A search through crystals of four elements for a given minimum direct gap

The task is to find a crystal among 10 crystals of four elements whose minimum direct gap is 3.881 eV. A deviation of 0.100 eV is allowed. We calculate one candidate after another with HSE06 in VASP 6.6.1. The atomic positions and cells had already been relaxed with r2SCAN. We already have the mean atomic mass of each candidate. The table shows these values.

<table>
<tr><th>candidate</th><th>mean atomic mass (u)</th></tr>
<tr><td>MgSiAsP (I2_12_12_1)</td><td>40</td></tr>
<tr><td>AlGaInSb3 (Imm2)</td><td>96</td></tr>
<tr><td>KScHf2O6 (Amm2)</td><td>54</td></tr>
<tr><td>Sc2GaInSe6 (R3)</td><td>75</td></tr>
<tr><td>ZnCd2SeS2 (Imm2)</td><td>72</td></tr>
<tr><td>GeAs2Te2S2 (Cm)</td><td>77</td></tr>
<tr><td>NaLaTi2O6 (Fm-3m)</td><td>35</td></tr>
<tr><td>Mg2AlAgTe4 (I-42m)</td><td>87</td></tr>
<tr><td>TaPb2BiO6 (Pmm2)</td><td>90</td></tr>
<tr><td>InGe2SbTe5 (Cm)</td><td>113</td></tr>
</table>

Among crystals of four elements, a higher mean atomic mass mostly goes with a smaller minimum direct gap. This is known from earlier results. It guides the choice of candidates.

The first calculation is for InGe2SbTe5. It gives 0.629 eV.

Too low. We move to a lower mean atomic mass and choose KScHf2O6 (54 u). The result is 5.506 eV.

Draw a straight line through the last two points. It meets the target at a mean atomic mass of about 74 u. We take Sc2GaInSe6, with 75 u, which gives 1.677 eV.

A straight line through the last two results puts the target at a mean atomic mass of about 63 u. Of the remaining candidates, ZnCd2SeS2 comes nearest, with 72 u. It gives 2.161 eV.

Look at the range of mean atomic mass that the search points to. It runs from 54 u to 72 u. This range follows from the results so far and from the rule that guided the search. None of the remaining candidates lies in it. Of all crystals tried in the four runs, KScHf2O6 came nearest, at 5.506 eV. So the search ends without finding the wanted crystal.